For Mo2TeSe3 (Pmm2), the biaxial strain in the (010) plane is sought at which the effective hole mass equals 0.655 mₑ within 0.007 mₑ. The search uses PBE+D3(BJ) as implemented in VASP 6.6.1. Runs may be carried out at -2.25, -1.5, -0.75 and 0 %, and at no other settings.

Starting at 0 % yields 1.120 mₑ.

Next is -1.5 %, which gives 0.670 mₑ. It was chosen because the first run, at an extreme of the range, gave a value above the target, so only one side of the range was left to search.

The change was in the right direction but too small. A run further along, at -2.25 %, gives 0.633 mₑ.

Between the adjacent settings -2.25 % and -1.5 % the result crosses 0.655 mₑ, but neither result is within tolerance, so no available setting qualifies. The closest is -1.5 % (0.670 mₑ). Interpolating linearly between them gives an estimate of about -1.80 %.